This search looks for the biaxial strain in the (100) plane at which SiGeO4 (P-42_1m) reaches a band gap of 3.37 eV, within 0.05 eV. I ran the calculations with PBEsol in Quantum ESPRESSO. In this setup, runs are possible only at -2.4, -1.2, 0, +1.2 and +2.4 %.

I began with a run at 0 %, which gave 2.86 eV. The value is below the target. To find the direction, I tried -1.2 %, which gave 3.09 eV. From a straight line through the last two runs I expected the target near -2.7 %. The run at -2.4 %, the nearest setting, gave 3.38 eV. At -2.4 % I obtained 3.38 eV, which meets the target. In total I needed three runs.